Which strain along [111] under uniaxial stress brings the density of Sn (diamond) to 5.303 g/cm³, within 0.006 g/cm³, can be answered with PBEsol calculations in CP2K 2026.2, and that is what was done here. We can run the calculation at -1.5, 0, +1.5 and +3 % and at no other setting.

Starting at 0 %, the calculation yields 5.349 g/cm³. The value so far is too high, and since stretching a crystal usually lowers its density, the next setting to try is +3 %, which gives 5.263 g/cm³. Drawing a straight line through the two most recent points puts the target near +1.6 %, so the next run is at +1.5 %, the closest setting available, and it yields 5.307 g/cm³. That meets the target within the tolerance, so we can stop here.